This section searches 11 crystals that contain zirconium for one with a formation energy of -3.0380 eV/atom, to within 0.1000 eV/atom. Candidates are calculated one at a time with r2SCAN+rVV10 in the unnamed plane-wave code. For all candidates the mean atomic mass is available in advance, as shown below.

```json
[
  {"candidate": "Zr8C3N5 (C2/m)", "mean atomic mass (u)": 52.24},
  {"candidate": "ZrTiPb2O6 (I4mm)", "mean atomic mass (u)": 64.95},
  {"candidate": "SrCaZr2O6 (Cmmm)", "mean atomic mass (u)": 40.61},
  {"candidate": "ZrRuP (Pnma)", "mean atomic mass (u)": 74.42},
  {"candidate": "ZrCoF6 (Fm-3m)", "mean atomic mass (u)": 33.02},
  {"candidate": "ZrSiC2 (Cm)", "mean atomic mass (u)": 35.83},
  {"candidate": "ZrPtSi2Ge2 (C2)", "mean atomic mass (u)": 81.29},
  {"candidate": "ZrHf2Pb3O9 (P-3m1)", "mean atomic mass (u)": 80.92},
  {"candidate": "ZrTiO4 (Pmma)", "mean atomic mass (u)": 33.85},
  {"candidate": "Zr2Nb2CN3 (P4mm)", "mean atomic mass (u)": 52.79},
  {"candidate": "Mg2ZrTiO6 (I4/m)", "mean atomic mass (u)": 28.37}
]
```

Earlier results for crystals that contain zirconium indicate that a higher mean atomic mass mostly goes together with a higher formation energy. The choice of candidates was based on this.

For ZrHf2Pb3O9, the first candidate, the formation energy is -2.7631 eV/atom. This is too high, so a crystal with a lower mean atomic mass is tried next: ZrTiPb2O6, whose mean atomic mass is 64.95 u. It gives -2.6766 eV/atom. With ZrTiPb2O6, the result moved in the direction opposite to the one suggested by the mean atomic mass. The rule of thumb is thus only approximate, and the search proceeds. With the result too high, Zr2Nb2CN3 is chosen next for its lower mean atomic mass of 52.79 u. It gives -1.4792 eV/atom. For Zr2Nb2CN3, the value moved away from the target rather than towards it. The mean atomic mass therefore does not determine the outcome on its own, and the search goes on. With the result too high, Mg2ZrTiO6 is chosen next for its lower mean atomic mass of 28.37 u. It gives -3.0273 eV/atom. With this result the search is complete: this crystal is the one that was looked for, and it took four runs to find it.